The task is to find, among 11 crystals of space group P-6m2, one with a maximum zone-centre phonon frequency without LO shift of 229.09 cm⁻¹ to within 20.00 cm⁻¹. I run MACE-MPA-0 in MACE 0.3.16 for one candidate after another. From earlier calculations I already have the mean nearest-neighbour distance for every candidate:

| candidate | mean nearest-neighbour distance (Å) |
|---|---|
| TbGaAs | 2.7461 |
| CoCu3 | 2.5337 |
| Cs3ICl2 | 3.6014 |
| HgOs4Pb | 2.6292 |
| ZrHf7N8 | 2.2685 |
| RuMo3N4 | 2.1466 |
| ScAlIn2O6 | 2.0199 |
| BaCaV2O6 | 2.1340 |
| Sc2CoSnO6 | 2.0288 |
| CoCu2Se3 | 2.3498 |
| VCo2Pt2Ge | 2.4504 |

For crystals of space group P-6m2, earlier results link a larger mean nearest-neighbour distance to a lower value of maximum zone-centre phonon frequency without LO shift in most cases. I pick candidates with this in mind.

I start with CoCu2Se3, which gives 250.22 cm⁻¹. Above the target. A crystal with a larger mean nearest-neighbour distance comes next, CoCu3 with 2.5337 Å, giving 236.80 cm⁻¹. That matches the target of 229.09 cm⁻¹ within the tolerance, and I stop after two runs.